# Finding the strain along [010] under uniaxial stress that gives AlCu2Sn3 (Fmm2) a target volume per atom

Goal: a volume per atom of 18.649 Å³ for AlCu2Sn3 (Fmm2), within 0.009 Å³, by varying the strain along [010] under uniaxial stress. All runs use PBEsol in VASP. Only the settings -3.6, -2.4, -1.2 and 0 % are available for runs.

At 0 %, the first calculation gives 18.811 Å³.

The current value is too high. Since stretching a crystal usually gives it more volume, the next run uses -1.2 %, which gives 18.735 Å³.

A straight line through the last two runs reaches the target at about -2.6 %. The nearest available setting, -2.4 %, gives 18.675 Å³.

Continuing in the same direction to -3.6 % gives 18.629 Å³.

Between -3.6 % and -2.4 %, two neighbouring settings, the result passes 18.649 Å³ without either run falling within the tolerance. The best available setting is -3.6 %, with 18.629 Å³, and a linear estimate puts the target at about -3.1 %.